Which of 8 crystals that contain calcium has an effective hole mass of 0.38 mₑ, within 0.03 mₑ? The effective hole mass is calculated with vdW-DF-C09 in SIESTA, one candidate at a time. Below are the candidates with their band gap, taken from earlier calculations.

| candidate | structure | band gap (eV) |
|---|---|---|
| Ca2ZnWO6 | P2_1/c | 3.11 |
| Ca2TiGeN4 | I-4 | 2.67 |
| Ca2SO | P4/mmm | 2.18 |
| SrCaTiSnO6 | Pmmm | 2.94 |
| CaZn2CdO4 | Amm2 | 0.86 |
| Sr4Ca4Ge3Sn | Pm | 0.38 |
| CaGe4S5 | I4/mmm | 0.34 |
| SrCaZnWO6 | Pc | 3.08 |

Among crystals that contain calcium, those with a larger band gap mostly have a larger effective hole mass. We use this trend to choose the next candidate. The first candidate is CaGe4S5. Its effective hole mass comes out at 0.07 mₑ. The value falls short. A larger band gap should help, so CaZn2CdO4 (0.86 eV) is next. It gives 0.64 mₑ. By a linear estimate, the target corresponds to a band gap of about 0.62 eV. Among those left, Sr4Ca4Ge3Sn (0.38 eV) is closest. The calculation gives 0.36 mₑ. Its result meets the target of 0.38 mₑ. This crystal is the answer.